Runs with Stillinger-Weber in LAMMPS are used to find the strain along [0001] under uniaxial stress that brings the volume per atom of Cd4HgS5 (P3m1) to 25.112 Å³, within 0.020 Å³. Calculations are available only at -1.6, -0.8, 0, +0.8 and +1.6 %.

The search starts at 0 %, which gives 24.895 Å³. So far the result is too low, and stretching a crystal usually gives it more volume. The search therefore continues with +1.6 %, giving 25.119 Å³. The search therefore ends, since the result is within the tolerance.